The question is at which thickness of a film with (100) faces the density of states near the Fermi level of Zr4CuAg (C2/m) reaches 1.438 states/eV per atom, within 0.050 states/eV per atom. I answered it with PBEsol calculations in Quantum ESPRESSO 7.5. Calculations can only be done at 5.7, 11.4, 17.1 and 22.7 Å.

I started at 17.1 Å, which gives 1.067 states/eV per atom.

Too low, and one result says nothing about the direction. The next run, at 22.7 Å, gives 0.959 states/eV per atom.

The last step went the wrong way, so the next run is at 11.4 Å, on the other side. It gives 1.438 states/eV per atom.

With this result inside the tolerance, the search is complete after three runs.

The table below lists every run from the steps above in chronological order.

\begin{tabular}{lr}
\hline
thickness (Å) & DOS within 0.2 eV of the Fermi level (states/eV per atom) \\
\hline
17.1 & 1.067 \\
22.7 & 0.959 \\
11.4 & 1.438 \\
\hline
\end{tabular}